Which biaxial strain in the (001) plane gives Si2GeN4 (Pm) a volume per atom of 11.4 Å³, within 0.1 Å³? To find out, we ran PBEsol calculations in VASP at several settings. The calculations are restricted to the following settings: -2.4, -1.2, 0, +1.2 and +2.4 %.

The first run, at 0 %, gives 11.1 Å³. With the value too low, the choice of the next setting follows from the fact that stretching a crystal usually gives it more volume. Accordingly, +1.2 % is tried next, and it yields 11.2 Å³.

A straight line through the last two runs reaches the target at about +3.6 %. The nearest available setting is +2.4 %, which gives 11.4 Å³. With 11.4 Å³ at +2.4 %, the target of 11.4 Å³ is reached within the tolerance after three runs.